# Which biaxial strain in the (0001) plane sets the volume per atom of TaMnB4 (R3m) to a given value

The aim is the biaxial strain in the (0001) plane at which TaMnB4 (R3m) has a volume per atom of 8.60 Å³ (tolerance 0.02 Å³). Runs were done with MACE-MPA-0 in MACE 0.3.16. The setting can only take the values -2, -1, 0, +1 and +2 %.

The initial calculation at +2 % gives 9.06 Å³. The last value is too high, and stretching a crystal usually gives it more volume. The next setting is therefore 0 %, with a result of 8.80 Å³. The last two runs, joined by a straight line, reach the target at roughly -1.5 %. At -2 %, the nearest possible setting, the result is 8.56 Å³. Since -2 % and 0 % bracket the target, I ran -1 % in between. Result: 8.68 Å³. The target of 8.60 Å³ falls between the results for -2 % and -1 %, which are adjacent settings, and both miss it by more than the tolerance. Best available: -2 %, giving 8.56 Å³. A straight line between the two reaches the target near -1.7 %.